We search among 13 crystals of space group P4/mmm for a crystal with a maximum zone-centre phonon frequency without LO shift of 503 cm⁻¹, within 30 cm⁻¹. We calculate the maximum zone-centre phonon frequency without LO shift for one candidate at a time with PET-OMat-S in UPET. Earlier calculations provide the mean nearest-neighbour distance of each candidate, listed in the following table.

| candidate | mean nearest-neighbour distance (Å) |
|---|---|
| Co2RhW | 2.6008 |
| NaBiSe2 | 2.9031 |
| Al4CoPtRu2 | 2.5618 |
| Zr2TiNbN4 | 2.2426 |
| CoNiMo2 | 2.5550 |
| Ti2CuW | 2.7113 |
| SrCaLi2H6 | 1.9951 |
| ZnAl3Co12 | 2.5241 |
| Fe5Ni2Pt3 | 2.5742 |
| Al3Rh | 2.6592 |
| MoTeO6 | 1.9045 |
| AlFeNi2 | 2.4961 |
| TaVCN | 2.1315 |

The choice of candidates follows a trend seen in earlier results for crystals of space group P4/mmm. In these, a larger mean nearest-neighbour distance usually comes with a lower maximum zone-centre phonon frequency without LO shift.

We start with CoNiMo2 and obtain a maximum zone-centre phonon frequency without LO shift of 232 cm⁻¹. The value falls short of the target. We therefore choose TaVCN, whose mean nearest-neighbour distance is smaller at 2.1315 Å, and obtain 606 cm⁻¹. From a straight line through the two most recent results, the target corresponds to a mean nearest-neighbour distance of about 2.2481 Å. The closest remaining crystal is Zr2TiNbN4 (2.2426 Å), with a result of 508 cm⁻¹. The crystal thus meets the target of 503 cm⁻¹, and no further candidate is needed.